At which shear strain between [11-20] and [0001] does the mean nearest-neighbour distance of Nb5C6 (P6_3/mcm) hit 2.2081 Å, within 0.0020 Å? We find out by running PET-OMat-S calculations in UPET. The choice is restricted to the settings we can actually run, which are 0, +1.8, +3.6 and +5.4 %.

The first run, at 0 %, gives 2.2208 Å. Too high at the very first setting, which was already at the edge of the range. So the search can only continue on one side, and +1.8 % is the next stop. It returns 2.2069 Å. The search ends here, since this is within the tolerance. Total: two runs. Interpolated between runs, the setting for exactly 2.2081 Å comes to about +1.64 %.